Finding the strain along [100] under uniaxial stress that gives Si3GeSnC3 (Cm) a chosen volume per atom

In this search, the setting that changes is the strain along [100] under uniaxial stress, and the goal is a volume per atom of 14.14 Å³ for Si3GeSnC3 (Cm), within 0.01 Å³. All runs use PBEsol in SIESTA 5.4.2. Only the following settings can be computed: 0, +1, +2 and +3 %.

The search opens at +3 %, with a result of 14.22 Å³.

With the current result too high, physics offers a clear hint: stretching a crystal usually gives it more volume. Following that hint, the search moves to +1 %, which gives 14.06 Å³.

A straight line through the last two runs reaches the target at about +2.0 %. The nearest available setting is +2 %, which gives 14.14 Å³.

With this, the target of 14.14 Å³ is met within the tolerance, and no further runs are needed.